## Which biaxial strain in the (001) plane gives HfTiSi2 (Pmc2_1) the wanted density

To find the biaxial strain in the (001) plane at which the density of HfTiSi2 (Pmc2_1) is 7.543 g/cm³, within 0.010 g/cm³, I ran a series of calculations with PET-OMAD-S in UPET 0.3.1. Runs are possible only at -1, 0, +1 and +2 %, so that is the set of settings to choose from.

My starting point was 0 %, and the result there was 7.466 g/cm³. The value so far was too low, and since stretching a crystal usually lowers its density, the next setting had to lie on the side that corrects this. I chose -1 %, which gave 7.544 g/cm³.

Since this lies within the tolerance, the search was complete after two runs. Exactly 7.543 g/cm³ would lie at about -0.99 %, going by an interpolation between the runs.